### The biaxial strain in the (001) plane at which CoMo2S4 (C2/m) attains a prescribed volume per atom

The question considered here is which biaxial strain in the (001) plane brings the volume per atom of CoMo2S4 (C2/m) to 15.395 Å³, to within 0.010 Å³. It is answered by calculations in MACE with MACE-MPA-0. Runs were possible at 0, +0.5, +1 and +1.5 % only, and the discussion below is confined to these settings.

A first run is made at 0 %, yielding 15.298 Å³.
At +1 %, the calculation gives 15.487 Å³. This setting was selected because the preceding value was too low and because stretching a crystal usually gives it more volume.
The straight line defined by the last two results crosses the target at roughly +0.51 %. The run at +0.5 %, the nearest setting, gives 15.392 Å³.
This lies within the tolerance, and the search therefore ends after three runs.